How I found the pressure for a chosen band gap in ZnS (P6_3mc)

To find the pressure that brings the band gap of ZnS (P6_3mc) to 3.88 eV (within 0.02 eV), I ran a series of HSE06@PBE calculations in GPAW 26.7.0. The structures were relaxed beforehand with PBEsol, not with the method used for these values. Runs are only possible at 0, 2, 4, 6 and 8 GPa, so I'll stick to those.

I started at 0 GPa and got 3.43 eV. A run at one limit of the range gave a value that is too low. The search can only move inward from there. Next comes 4 GPa, with a result of 3.67 eV. From a linear estimate on the last two runs, the target should be at about 7.5 GPa. I went with 8 GPa, the nearest option, and it gives 3.87 eV. That meets the target within the tolerance, after three runs.

To sum up, here is each run in the sequence I carried them out:

| pressure (GPa) | band gap (eV) |
|---|---|
| 0 | 3.43 |
| 4 | 3.67 |
| 8 | 3.87 |